**Searching films with (11-20) faces for a given surface energy**

We search 10 films with (11-20) faces for a surface energy of 0.86 J/m², allowing 0.07 J/m². The candidates are calculated one after another with PBE, using Quantum ESPRESSO. The table below lists the mean nearest-neighbour distance of every candidate, taken from earlier calculations.

```
candidate         crystal structure   film  mean nearest-neighbour distance (Å)
InBP2(11-20)                   P3m1  5.5 Å                                2.097
HfSiC2(11-20)                  P3m1  5.0 Å                                1.949
SnPb2Se2S(11-20)               P3m1  4.3 Å                                2.745
Ti2PBr(11-20)                 P-6m2  8.4 Å                                2.453
TiBeB(11-20)                  P-6m2  6.6 Å                                2.002
Al2SbAs(11-20)                 P3m1  4.2 Å                                2.480
HfMoN2(11-20)                 P-6m2  8.9 Å                                2.123
ScAlN2(11-20)                  P3m1  8.4 Å                                1.911
HfAl2PbO6(11-20)              P-3m1  5.2 Å                                1.907
Au2Ge2Te5(11-20)              P-3m1  6.3 Å                                2.726
```

Among films with (11-20) faces, a larger mean nearest-neighbour distance mostly goes with a lower surface energy, according to earlier results. We use this to choose the next candidate. Our first choice is HfSiC2(11-20), and its surface energy is 1.76 J/m². The result is above the target. We therefore turn to a crystal with a larger mean nearest-neighbour distance, namely HfMoN2(11-20) (2.123 Å), and obtain 2.03 J/m². The rule of thumb fails for HfMoN2(11-20), whose result moved away from the target. So the mean nearest-neighbour distance is not the whole story. We continue the search. To bring the value down, we pick a crystal whose mean nearest-neighbour distance is larger: Al2SbAs(11-20), at 2.480 Å. The result is 0.44 J/m². A linear estimate based on the last two results points to a mean nearest-neighbour distance of about 2.386 Å. We take Ti2PBr(11-20), whose mean nearest-neighbour distance of 2.453 Å is closest among those left, and get 0.91 J/m². The search is therefore complete after four runs, and this crystal is the answer.